**Pressure that gives K2AgWBr6 (Fm-3m) the wanted density of states near the Fermi level**

The workflow varies the pressure for K2AgWBr6 (Fm-3m). It stops when the calculated density of states near the Fermi level is within 0.007 states/eV per atom of 1.129 states/eV per atom. All runs use PBEsol in GPAW 26.7.0. Runs are possible only at the following settings: 0, 1, 2 and 4 GPa.

Run one uses 0 GPa. It yields 1.176 states/eV per atom. The first run used the setting at one end of the range, and its value is too high. Only settings on one side of it remain. The next run uses 2 GPa. It gives 1.093 states/eV per atom.

The linear estimate through the two latest points is 1.1 GPa. Rounded to an available setting, this is 1 GPa. The calculation there gives 1.131 states/eV per atom. The target of 1.129 states/eV per atom is reached within the tolerance. The search stops after three runs.